Finding the share of Nb replaced by V that gives NbB2 (P6/mmm) a chosen Young's modulus

The question now is at which share of Nb replaced by V the Young's modulus of NbB2 (P6/mmm) reaches 442 GPa, to within 5 GPa. I answer it with PET-OMAD-S calculations in UPET 0.3.1. The runs I have available cover 0, 33.3, 66.7 and 100 % and nothing in between.

My first calculation is at 33.3 %. It gives 467 GPa. The value is too high. With only one run I cannot yet tell in which direction to move, so I make a second run at 66.7 %, which gives 478 GPa. The value moved the wrong way. I try 0 %, on the opposite side, and obtain 444 GPa. That is within the tolerance, so I stop here.